Volume per atom of Si (diamond) as a function of biaxial strain in the (001) plane

The aim is to find the biaxial strain in the (001) plane at which Si (diamond) has a volume per atom of 20.61 Å³, within 0.05 Å³. Method: TPSS in VASP. Runs are possible only at the following settings: -1, 0, +1 and +2 %.

The first run, at 0 %, gives 20.25 Å³. So far the result is too low. Because stretching a crystal usually gives it more volume, the search moves to +1 %, which gives 20.50 Å³. The last step went the right way but not far enough. At +2 %, further on, the result is 20.75 Å³. The search ends without a match. The target of 20.61 Å³ falls between the results for +1 % and +2 %, which are adjacent settings, and both miss the tolerance. +1 % comes closest at 20.50 Å³. Linear interpolation puts the target near +1.4 %.

For reference, the runs above are listed here in the order they were done.

| strain (%) | volume per atom (Å³) |
|---|---|
| 0 | 20.25 |
| 1 | 20.50 |
| 2 | 20.75 |